**Selection among crystals that contain indium by band gap**

Target: band gap = 2.398 eV ± 0.100 eV. Candidates: 12 crystals that contain indium. Method: r2SCAN+rVV10 in the unnamed code, one candidate per run. Known mean atomic mass of the candidates:

| candidate | mean atomic mass (u) |
|---|---|
| InOF (Fddd) | 49.9 |
| Sc4InBAs6 (P3m1) | 62.9 |
| In3As2P (P3m1) | 87.5 |
| In2S3 (R-3c) | 65.2 |
| InHO2 (Pmn2_1) | 37.0 |
| InAg4 (P-6m2) | 109.3 |
| Al3GaInAs5 (R3m) | 64.0 |
| InTe (P6_3/mmc) | 121.2 |
| Ga3InSe4 (P3m1) | 80.0 |
| InTe (I4/mmm) | 121.2 |
| GaInSe2 (P6_3mc) | 85.6 |
| GaInO3 (R-3) | 46.5 |

In earlier results for crystals that contain indium, the band gap mostly falls as the mean atomic mass rises: a higher mean atomic mass goes with a smaller band gap. The candidates are chosen accordingly.

Starting with InTe (P6_3/mmc), the calculated band gap is 0.663 eV.

Too low. Next: In2S3, with a lower mean atomic mass (65.2 u). Result: 1.080 eV.

The value is below the target, which calls for a lower mean atomic mass. InHO2, at 37.0 u, gives 2.578 eV.

A straight line through the last two results puts the target at a mean atomic mass of about 40.4 u. Of the crystals left, GaInO3 comes nearest, with 46.5 u, and gives 2.457 eV.

This is the crystal sought. The search is complete after four runs.